Goal: a change in volume per atom of 0.431 %, within 0.070 %. Candidates: 11 selenium-doped crystals that contain sulfur. Method: LDA in CP2K, one candidate per run. Each candidate's distance to the site's neighbours has been calculated before. The values are listed below.

\begin{tabular}{lrrr}
\hline
candidate & crystal structure & defect & mean distance to neighbours (Å) \\
\hline
ZnHgS2 & Cm & Se-doped, cell of 36 atoms & 2.4904 \\
ZnS & zinc blende & Se-doped, cell of 32 atoms & 2.3945 \\
TeS3 & Im-3m & Se-doped, cell of 32 atoms & 2.6035 \\
Cu3TeS3Cl & R3m & Se-doped, cell of 32 atoms & 2.3578 \\
CdZnS2 & P3m1 & Se-doped, cell of 36 atoms & 2.4830 \\
MgSnTeS & R3m & Se-doped, cell of 52 atoms & 2.7405 \\
InSbTe2S & R3m & Se-doped, cell of 35 atoms & 2.7641 \\
BiSBr & Pnma & Se-doped, cell of 24 atoms & 2.8943 \\
HgS & zinc blende & Se-doped, cell of 32 atoms & 2.6173 \\
Ge4SnTe4S & R3m & Se-doped, cell of 30 atoms & 2.8712 \\
Bi3Te2S & P-3m1 & Se-doped, cell of 48 atoms & 2.8939 \\
\hline
\end{tabular}

In selenium-doped crystals that contain sulfur, distance to the site's neighbours and change in volume per atom mostly move in opposite directions: a larger distance to the site's neighbours goes with a smaller change in volume per atom. Earlier results show this, and we use it here.

The search begins with Se-doped HgS, which gives 0.773 %. The result is above the target. Next: a crystal with a larger distance to the site's neighbours, namely Se-doped InSbTe2S (2.7641 Å). Result: -0.977 %. This is too low. So the next crystal should have a smaller distance to the site's neighbours. We take Se-doped MgSnTeS, with distance to the site's neighbours 2.7405 Å. It gives 0.404 %. So this is the crystal we were looking for.